## Searching crystals of three elements for a chosen minimum direct gap

In this example, the question is which of 11 crystals of three elements has a minimum direct gap of 1.433 eV, within 0.100 eV. We calculate the minimum direct gap for one candidate at a time, using WC in FLEUR MaX-R8.1. For the geometry, the structures were taken as relaxed earlier with PBEsol. The following table shows the mean atomic mass of each candidate, known in advance.

```
candidate,structure,mean atomic mass (u)
BaCd2P2,P-3m1,84.8
NbAg3Se4,P-43m,91.6
ZrSiO4,Cmmm,30.6
ScIn2N3,P-3m1,52.8
Mg3ZnO4,P4/mmm,25.3
NaLi2P,Heusler,17.0
TlSnF3,cubic perovskite,76.0
Pb2SeS,R-3m,131.4
Ga2InP3,P3m1,57.9
Cd2SeS,P-4m2,84.0
HfZnO3,R32,58.4
```

Earlier results for crystals of three elements show that those with a higher mean atomic mass mostly have a smaller minimum direct gap. We can use this to guide the choice.

The first candidate is Ga2InP3, and its minimum direct gap comes out as 0.902 eV. This is too low, so a crystal with a lower mean atomic mass is taken next: ScIn2N3, with 52.8 u. It gives 1.181 eV. Because the result is too low, we choose ZrSiO4, whose mean atomic mass of 30.6 u is lower. Its result is 1.390 eV. Here we have found the crystal we wanted, after three runs.